Locating a crystal of a given minimum direct gap among crystals of space group C2/m

We ask which of 11 crystals of space group C2/m has a minimum direct gap of 0.521 eV, within 0.100 eV, and calculate the minimum direct gap one candidate at a time with r2SCAN in GPAW 26.7.0. The known mean atomic mass of all candidates appears in the table below.

| candidate | mean atomic mass (u) |
|---|---|
| Zr2HfTiS8 | 55.4 |
| YScN2 | 40.5 |
| V2Cd2O7 | 39.9 |
| YScIn2N4 | 52.4 |
| Ca2TaBiO6 | 56.6 |
| ZrTiO4 | 33.8 |
| AlIn3N4 | 53.4 |
| SiGe | 50.4 |
| Pb8TeSe7 | 146.1 |
| Y2Sc2InN5 | 45.3 |
| In4SiO8 | 47.3 |

Among crystals of space group C2/m, a higher mean atomic mass mostly goes with a smaller minimum direct gap, according to earlier results. The search uses this to pick the next candidate.

ZrTiO4 comes first and gives 3.420 eV. Since the value lies above the target, we choose a higher mean atomic mass and calculate Pb8TeSe7 (146.1 u), which gives 0.571 eV. This crystal is the one the search looks for, so it ends here.